At which pressure does the mean nearest-neighbour distance of MgSnTe2 (P-6m2) reach 2.7542 Å, within 0.0070 Å? Runs with LDA in SIESTA 5.4.2 answer this. The choice is limited to 0, 1, 2 and 4 GPa, since calculations are possible at these settings and at no others.

A first run at 0 GPa yields 2.8196 Å. It is known that pressure usually brings the atoms closer together. Because the current value is too high, the next run used 2 GPa and obtained 2.7735 Å. Still short of the target in the right direction, the search continues at 4 GPa. It gives 2.7377 Å. Between the adjacent settings 2 GPa and 4 GPa the result crosses 2.7542 Å, but neither lands within the tolerance, so no available setting fits. The nearest result is 2.7377 Å, from 4 GPa. A straight line through both results meets the target at roughly 3.1 GPa.